Goal: find the biaxial strain in the (0001) plane at which the volume per atom of ReMo3S8 (P-6m2) reaches 17.7 Å³, within 0.1 Å³. We run PBE+D3(BJ) calculations in GPAW. The only settings we can calculate are -1, 0, +1 and +2 %.

The run at +1 % gives 17.4 Å³. We know that stretching a crystal usually gives it more volume. With the value too low, the next setting is +2 %, and it returns 17.7 Å³. This meets the target of 17.7 Å³, so no further runs are needed.